Which share of Pb replaced by Sn gives PbF2 (fluorite) a mean nearest-neighbour distance of 2.511 Å, within 0.002 Å? Calculations with PBEsol in VASP settle this. We pick the answer from 0, 25, 50, 75 and 100 %, because those are the only settings we can run.

At 75 %, the first calculation yields 2.515 Å.
Since the value is too high and one point gives no direction, we add a run at 25 %, which yields 2.525 Å.
The linear estimate from the last two runs points to about 95 %, so we run the nearest setting, 100 %, and get 2.510 Å.
That is close enough to the target of 2.511 Å, and the search ends.